To identify the share of Ir replaced by Rh giving a maximum zone-centre vibration frequency of 240 cm⁻¹ (tolerance 2 cm⁻¹) for Ir (fcc), we performed PBEsol calculations in VASP at several settings. Runs are available at 0, 25, 50, 75 and 100 % and at no other settings.

The first run, at 75 %, gives 233 cm⁻¹. This is too low, and since a single run does not indicate which direction to take, a second run was performed at 100 %. It gives 240 cm⁻¹. This meets the target within the tolerance, and the search is therefore complete.